**Identification of a crystal with a specified formation energy among crystals of space group C2/m**

For 14 crystals of space group C2/m, the task is to find one whose formation energy equals -0.51 eV/atom within 0.10 eV/atom, by calculating the formation energy of single candidates in GPAW 26.7.0 with PBEsol. The mean atomic mass of each candidate is already known and is listed below.

```json
[
  {"candidate": "In3Cu", "mean atomic mass (u)": 102},
  {"candidate": "Sc2InN3", "mean atomic mass (u)": 41},
  {"candidate": "LaTaPb2O6", "mean atomic mass (u)": 83},
  {"candidate": "HfTi2SiO8", "mean atomic mass (u)": 36},
  {"candidate": "TiNb2N3", "mean atomic mass (u)": 46},
  {"candidate": "Pd4SiGe", "mean atomic mass (u)": 88},
  {"candidate": "AgMo7", "mean atomic mass (u)": 97},
  {"candidate": "TiAl6W", "mean atomic mass (u)": 49},
  {"candidate": "Ti2MnSe2S2", "mean atomic mass (u)": 53},
  {"candidate": "Hg4Te2SeS", "mean atomic mass (u)": 146},
  {"candidate": "Si5Sn", "mean atomic mass (u)": 43},
  {"candidate": "Zr2Hf3TiN6", "mean atomic mass (u)": 71},
  {"candidate": "WPb2O5", "mean atomic mass (u)": 85},
  {"candidate": "Co5NiIr2", "mean atomic mass (u)": 92}
]
```

In earlier results for crystals of space group C2/m, the mean atomic mass and the formation energy mostly rise together: a higher mean atomic mass goes with a higher formation energy. This trend is used in selecting the next candidate.

A first calculation for Co5NiIr2 gave a formation energy of 0.04 eV/atom. To bring the value down, the search moved to a lower mean atomic mass: Zr2Hf3TiN6, with 71 u, gave -1.90 eV/atom. A straight line through the last two results put the target at a mean atomic mass of about 86 u. Of the remaining candidates, WPb2O5 came nearest (85 u) and gave -1.72 eV/atom. As the last result is too low, Pd4SiGe, with a higher mean atomic mass (88 u), was calculated next and gave -0.56 eV/atom. With this result inside the tolerance, the search among the crystals was concluded after four runs.